This search looked for a crystal among 16 crystals of space group P-3m1 whose maximum zone-centre phonon frequency without LO shift was 439.39 cm⁻¹ to within 20.00 cm⁻¹. Each candidate was calculated separately with PBE in Quantum ESPRESSO.

Earlier calculations had already given bulk modulus for every candidate. These values are listed below.

```
candidate	bulk modulus (GPa)
Nb4CS2N	191.87
YSc2N3	182.50
Ge2PbS3	58.74
Ca2PbF6	72.21
AlIn2N3	183.77
AlGaIn2O4	140.47
HfAl2CdO6	172.20
CdSn2S3	60.31
Sc2AlN3	211.61
Ti3CN2	268.34
Zr2HfN3	254.27
KTlCl2	17.78
Y2O3	140.39
SrZn2N2	109.45
CsTlI2	10.62
KTlBr2	14.51
```

The choice was guided by earlier results for crystals of space group P-3m1: in most of them, a higher bulk modulus came with a higher maximum zone-centre phonon frequency without LO shift.

The first candidate was Ca2PbF6, with a maximum zone-centre phonon frequency without LO shift of 374.44 cm⁻¹. To bring the value up toward the target, SrZn2N2 was taken next for its higher bulk modulus of 109.45 GPa. The result was 436.87 cm⁻¹. This crystal was within the tolerance of the target, and the search ended after two runs.